Looking through crystals that contain tin for a wanted effective electron mass

Candidates: 13 crystals that contain tin. Wanted: an effective electron mass of 0.79 mₑ, allowing 0.02 mₑ. Each is calculated in turn with r2SCAN in GPAW. Before these runs the structures were relaxed with a different method, PBE. From previous calculations, the minimum direct gap of each candidate is as follows.

| candidate | structure | minimum direct gap (eV) |
|---|---|---|
| SnCO4 | C2 | 2.9 |
| Ge6SnTe6Se | Cm | 0.5 |
| SnPbTeSe | R3m | 0.4 |
| TiSnPb2O6 | Pmm2 | 2.3 |
| SnO2 | I4_1/amd | 2.3 |
| Si2Ge3SnN8 | Pm | 2.5 |
| Cd2GeSnO6 | R3 | 1.2 |
| SrY2SnO6 | R32 | 2.0 |
| TiSnPb2O6 | Fm-3m | 3.0 |
| SrSnO3 | cubic perovskite | 2.6 |
| Sr2ZrSnO6 | I4/m | 4.5 |
| BaSnF6 | R-3 | 6.5 |
| CdSnF6 | R-3 | 4.6 |

Guide for the search: among crystals that contain tin, the minimum direct gap and the effective electron mass have mostly risen together in earlier results, a larger minimum direct gap going with a larger effective electron mass.

First candidate: SnCO4, effective electron mass 0.61 mₑ. Too low, so next a crystal with a larger minimum direct gap: Sr2ZrSnO6 (minimum direct gap 4.5 eV), which gives 0.50 mₑ. The result for Sr2ZrSnO6 runs counter to the rule and away from the target, which shows the minimum direct gap is not all that matters. The search goes on. Going to a larger minimum direct gap because the value is too low: BaSnF6, minimum direct gap 6.5 eV, result 0.78 mₑ. This crystal meets the target of 0.79 mₑ. Search ended after three runs.